The search runs over 15 crystals of space group Cm. The target maximum zone-centre phonon frequency without LO shift is 278.3 cm⁻¹, within 20.0 cm⁻¹. One candidate at a time gets a PET-OMat-S calculation in UPET. From earlier calculations, we already know the bulk modulus of each candidate. Here they are.

| candidate | bulk modulus (GPa) |
|---|---|
| Al3InSb3As | 49.00 |
| Ta5Nb5Ge6 | 186.86 |
| Sc2Sn2Se5 | 40.61 |
| CaCu2SnSe3S | 48.93 |
| GePb3C2 | 58.06 |
| YInN2 | 149.97 |
| Mo3Si3C5 | 200.38 |
| Al3GaIn2P6 | 72.25 |
| GePb6C | 30.65 |
| SiSn3Pb2 | 34.87 |
| Nb3VC2N2 | 294.95 |
| Ru3Te5Se | 91.07 |
| Al4BiSb3 | 44.84 |
| Si8Ge3C5 | 128.35 |
| TaNb2P3 | 191.39 |

We can lean on earlier results for crystals of space group Cm. In those, the maximum zone-centre phonon frequency without LO shift is mostly higher where the bulk modulus is higher. So we pick candidates with that in mind.

The search begins with Al3GaIn2P6. Its maximum zone-centre phonon frequency without LO shift is 432.9 cm⁻¹. That is too high. So we want a crystal whose bulk modulus is lower. We take SiSn3Pb2, with a bulk modulus of 34.87 GPa. It gives 292.0 cm⁻¹. That result falls inside the tolerance. The search ends here with this crystal, after two runs.